Searching crystals of four elements for a chosen mean nearest-neighbour distance

Using VASP 6.6.1 with r2SCAN-L, the mean nearest-neighbour distance is calculated for one candidate at a time, to find which of 14 crystals of four elements has a value of 2.642 Å, within 0.020 Å. Before the search starts, the mean atomic mass of each candidate is known. The values are given below.

| candidate | structure | mean atomic mass (u) |
|---|---|---|
| Ga2CdGeAs4 | I-42m | 78.02 |
| Mg2CrMoN4 | P-6m2 | 31.57 |
| Zn2AlAgS4 | I-42m | 49.23 |
| ZrTa2SiC4 | P3m1 | 66.16 |
| SrLaTi2O6 | I-42m | 41.83 |
| Na2AlBSe4 | I-4 | 49.96 |
| CdSnAsP | R3m | 84.25 |
| Ta2WMoN4 | P3m1 | 87.21 |
| WMoSiGe3 | Cm | 87.63 |
| Ti6AlSnC2 | Fm-3m | 45.69 |
| Mg2AlCuS4 | I-42m | 33.42 |
| InAgGeSe4 | I-4 | 87.31 |
| Al3NiCuPt | P4mm | 66.38 |
| AlGa2InAs4 | P-42m | 72.62 |

Previous results for crystals of four elements indicate that the mean nearest-neighbour distance is mostly larger where the mean atomic mass is higher. This relation guided the search. For the first candidate, Mg2AlCuS4, the calculated mean nearest-neighbour distance is 2.310 Å. Since the result is below the target, a crystal with a higher mean atomic mass is chosen next. This is ZrTa2SiC4, whose mean atomic mass is 66.16 u, and it gives 2.014 Å. With ZrTa2SiC4, the value moved away from the target instead of closer, which shows that the mean atomic mass does not decide everything. The search therefore continues. Since the result is below the target, a crystal with a higher mean atomic mass is chosen next. This is WMoSiGe3, whose mean atomic mass is 87.63 u, and it gives 2.648 Å. Since this lies within the tolerance, this crystal is the one being searched for.